Finding a target density among crystals that contain oxygen

Which of 11 crystals that contain oxygen has a density of 4.6 g/cm³, within 0.2 g/cm³? I calculated the density with PET-MAD-S 1.6+D3(BJ) in UPET, one candidate at a time. For all candidates, the mean atomic mass was known beforehand. It is listed here.

| candidate | structure | mean atomic mass (u) |
|---|---|---|
| KClO3 | P2_1/m | 25 |
| SiGeO4 | P321 | 27 |
| InCuO2 | P6_3/mmc | 53 |
| LiO | P6_3/mmc | 11 |
| Ge2CO2 | I-4m2 | 38 |
| CdSnO2 | P4/nmm | 66 |
| SrCaScVO6 | I-4 | 32 |
| KV2HO6 | R3 | 24 |
| SnO2 | rutile | 50 |
| ZrGeO4 | I4_1/a | 38 |
| HfTiPb2O6 | I4/m | 74 |

Among crystals that contain oxygen, earlier results show that those with a higher mean atomic mass mostly have a higher density. I used this to guide the choice. For the first candidate, ZrGeO4, the density is 6.1 g/cm³. Too high, so I looked for a lower mean atomic mass and took KClO3 (25 u). The result is 2.5 g/cm³. A straight line through the last two results puts the target at a mean atomic mass of about 33 u. Of the remaining candidates, SrCaScVO6 comes closest (32 u), and it gives 4.5 g/cm³. This crystal is the one I was looking for.